A search among crystals that contain barium for a specified density of states near the Fermi level

The aim is to find, among 15 crystals that contain barium, a crystal whose density of states near the Fermi level is 0.31 states/eV per atom to within 0.02 states/eV per atom. Candidates are calculated one after another using r2SCAN in VASP. The volume per atom of each candidate is known from earlier calculations and is listed below.

```
candidate           volume per atom (Å³)
BaRh2Ge2 (I4/mmm)                 21.381
Ba2ScHfO6 (Fm-3m)                 14.595
BaPb5 (P6/mmm)                    33.317
BaNa2BrN (P4/mmm)                 25.485
Ba2CuWO6 (I4/mmm)                 13.545
BaSrHfNbO6 (F-43m)                13.806
BaCuO2 (Pmma)                     15.868
BaAlGa (P-6m2)                    29.977
Ba2CaN2 (I4/mmm)                  25.891
BaSrRu2O6 (Imm2)                  12.607
Ba2CoMoO6 (Fm-3m)                 13.077
BaLi2 (P6/mmm)                    38.345
Ba3Ca (Fm-3m)                     58.850
BaRu2As2 (I4/mmm)                 21.524
Ba2TiNbO6 (Fm-3m)                 13.518
```

Earlier results for crystals that contain barium show that those with a larger volume per atom mostly also have a higher density of states near the Fermi level. This relation guides the choice of the next candidate.

Calculation begins with Ba3Ca, which gives 1.62 states/eV per atom.

The last value being too high, BaSrHfNbO6 follows, with a smaller volume per atom of 13.806 Å³. It returns 0.23 states/eV per atom.

From the last two results, a straight line indicates a volume per atom of roughly 16.398 Å³. BaCuO2, whose volume per atom of 15.868 Å³ is nearest among those left, gives 0.30 states/eV per atom.

This is the crystal that was sought, and the search ends here.